**In-plane stress of Au (fcc) tuned by biaxial strain in the (110) plane**

Aim of this series: the biaxial strain in the (110) plane giving Au (fcc) an in-plane stress of -0.956 GPa within 0.200 GPa, found from runs with r2SCAN+D3(BJ) in VASP. Runs were possible only at -2.4, -1.2, +1.2 and +2.4 %.

First run at +1.2 %: 0.915 GPa.

Result too high. Because more stretching needs more tensile stress, the search moved to -1.2 %, which returned -1.062 GPa.

This result was close enough to the target of -0.956 GPa, within the tolerance, and the search was finished.

Interpolating between runs, exactly -0.956 GPa would have been reached at about -1.07 %.